This section asks what biaxial strain in the (001) plane brings the minimum direct gap of In2SiGeO7 (Cm) to 2.721 eV. A tolerance of 0.020 eV applies, and the calculations use PBEsol in VASP. Runs can be carried out at -3, -2, -1 and 0 %, and at no other setting.

The first setting tried is 0 %. It gives 2.542 eV. The first run used an extreme setting, and its value was too low. Only settings on one side therefore remain. The next run uses -2 %. It gives 2.765 eV. The results at -2 % and 0 % bracket the target. A run at -1 %, which lies between them, gives 2.659 eV. The settings -2 % and -1 % are neighbours, and their results enclose the target of 2.721 eV. Both fall outside the tolerance. Of the two, -2 % is closer, with 2.765 eV. The target would be reached at about -1.6 % on a straight line between them.

The following table summarizes every run in chronological order.

| strain (%) | minimum direct gap (eV) |
|---|---|
| 0 | 2.542 |
| -2 | 2.765 |
| -1 | 2.659 |